The task is to find the pressure at which the minimum direct gap of KLiTa2O6 (R32) reaches 4.52 eV, within 0.01 eV. We answer this with HSE06@PBE calculations in GPAW. Structure relaxation was done beforehand, using PBEsol. The settings we are able to run are 0, 1.5, 3 and 4.5 GPa, and no others.

At 0 GPa, our first calculation gives 4.39 eV. The first run used the setting at one end of the range, and its result was too low. That leaves only the settings on one side, so the next run uses 1.5 GPa, which gives 4.44 eV. A linear estimate from the last two runs points to about 3.9 GPa. We take 4.5 GPa, the closest available setting, and get 4.52 eV. The result lies within the tolerance, which completes the search.